The question is at which biaxial strain in the (100) plane the mean nearest-neighbour distance of Nb3Al7Ru2 (Fmmm) reaches 2.7123 Å, within 0.0020 Å. I answered it with PBEsol calculations in SIESTA. The runs are limited to -1.5, -1, -0.5 and 0 %.

The first run, at 0 %, gives 2.7235 Å.

Right now the value is too high. Since stretching a crystal usually moves its atoms apart, I moved to -1 %. The value there is 2.6988 Å.

A linear estimate through the last two runs points to about -0.45 %. -0.5 % is the nearest setting available, and it gives 2.7127 Å.

This one is within the tolerance. The search is finished.